# Searching among crystals of space group P6_3/mmc for a target mean nearest-neighbour distance

We search 13 crystals of space group P6_3/mmc for one with a mean nearest-neighbour distance of 2.5397 Å to within 0.0400 Å. Candidates are calculated one after another using MACE-MPA-0 in MACE.

The table below lists the known mean atomic mass of every candidate.

```
candidate  mean atomic mass (u)
RbVBr3                       75
GaCuO2                       41
RbF                          52
Ti2Sn                        71
EuC6                         32
RuMoN2                       56
Zn4AlInO7                    40
TiCo2                        55
Ag3Sn                       111
SrPtAs                      119
RbBiTe2                     137
Na2S                         26
Ta3Al                       142
```

The choice of the next candidate follows a tendency seen in earlier results for crystals of space group P6_3/mmc, where a higher mean atomic mass mostly goes with a larger mean nearest-neighbour distance. A first calculation for RbBiTe2 yields 3.3180 Å. The value exceeds the target, so we turn to a lower mean atomic mass and calculate Ti2Sn (71 u), which yields 2.7600 Å. A linear estimate from the last two results places the target near a mean atomic mass of 45 u. The closest remaining candidate is GaCuO2 (41 u), which yields 1.9090 Å. The last two results define a straight line that reaches the target at a mean atomic mass of about 63 u. The nearest candidate still available is RuMoN2, with 56 u, and its result is 2.1425 Å. The search ends here without a match for the target of 2.5397 Å. The results obtained so far, read alongside the guiding rule, indicate that the wanted crystal should have a mean atomic mass between 56 u and 71 u. No candidate that remains untried has a mean atomic mass in this interval. Of the crystals computed, Ti2Sn came closest, with a value of 2.7600 Å.